Our goal is to find, among 14 crystals that contain gallium, a crystal with a minimum direct gap of 1.573 eV, to within 0.100 eV. The minimum direct gap is calculated with optB88-vdW in VASP, one candidate at a time. The geometry of each crystal comes from an earlier relaxation with r2SCAN. For every candidate we already know the mean atomic mass, listed below.

```
candidate,mean atomic mass (u)
Ca2GaAgTe4 (I-42m),96.02
Li2GaInS4 (I-4),40.83
Sc2AlGaSe6 (Cm),66.04
GaAlN2 (P3m1),31.18
LaYGa2O6 (I-42m),46.33
Zn2GaAgTe4 (I-42m),102.34
Al2Ga2SnO8 (C2/m),33.85
Ga2HgS4 (I-4),66.90
Sc2AlGaN4 (P3m1),30.33
GaAlN2 (Cm),31.18
Al2GaIn2Sb5 (Cm),96.21
AlGaIn2N4 (P3m1),47.80
Ga3In2N5 (I-4m2),50.88
Al2Ga2As3P (P-4m2),56.14
```

For crystals that contain gallium, earlier results suggest that a higher mean atomic mass mostly goes with a smaller minimum direct gap. That tells us which candidate to try.

We start with Al2GaIn2Sb5, and its minimum direct gap comes out as 0.201 eV. With the value below the target, Ga2HgS4 is tried next for its lower mean atomic mass of 66.90 u. The result is 1.578 eV. This is the crystal we were looking for, so the search ends here.